## Screening films with (110) faces for a target ionisation energy

Target: an ionisation energy of 5.360 eV, within 0.100 eV, among 16 films with (110) faces. Candidates are run one by one with PBE+D3(BJ) in VASP. Structural relaxation used a different method, PBE.

The table lists the band gap of every candidate, taken from earlier calculations.

| candidate | crystal structure | film | band gap (eV) |
|---|---|---|---|
| AlN(110) | zinc blende | 4.7 Å | 1.563 |
| LaSO(110) | Cmce | 5.4 Å | 2.140 |
| LiBiI4(110) | Imma | 12.5 Å | 1.937 |
| SnSiO4(110) | I4_1/amd | 7.0 Å | 1.682 |
| SnSeS(110) | Imma | 5.4 Å | 0.903 |
| InAs(110) | zinc blende | 6.5 Å | 0.531 |
| Ge5Sn5H4(110) | – | 11 Å, H-capped, H at the surface | 0.329 |
| Si4SO7(110) | – | 12 Å, S at the surface | 3.080 |
| SrCa2F6(110) | Immm | 13.0 Å | 6.484 |
| Al3PN2(110) | Cmc2_1 | 15.1 Å | 2.361 |
| Li3As(110) | Fm-3m | 10.8 Å | 0.986 |
| MgO(110) | rock salt | 16.5 Å | 2.099 |
| AgGaS2(110) | I-42d | 8.2 Å | 1.601 |
| CdTe(110) | zinc blende | 9.4 Å | 1.397 |
| SiO2(110) | rutile | 12.0 Å | 3.907 |
| HgSe(110) | zinc blende | 6.6 Å | 0.664 |

Earlier results show a pattern for films with (110) faces. Those with a larger band gap mostly also have a higher ionisation energy, which guides the next pick. Calculated first, SrCa2F6(110) has an ionisation energy of 7.848 eV. The result exceeds the target, so the search moves to a smaller band gap: SiO2(110) (3.907 eV) yields 7.979 eV. Against the rule of thumb, SiO2(110) moved the result away from the target, so band gap alone does not decide. The search continues. To lower the result, a candidate with a smaller band gap was selected, namely SnSeS(110) (0.903 eV). It gave 5.706 eV. A linear estimate gives a band gap of about 0.446 eV. The closest remaining candidate is InAs(110), at 0.531 eV, with 4.902 eV. A straight line through the last two results puts the target at a band gap of about 0.743 eV. Of those left, HgSe(110) comes nearest (0.664 eV) and gives 5.343 eV. This is the crystal that was sought, and the search ends.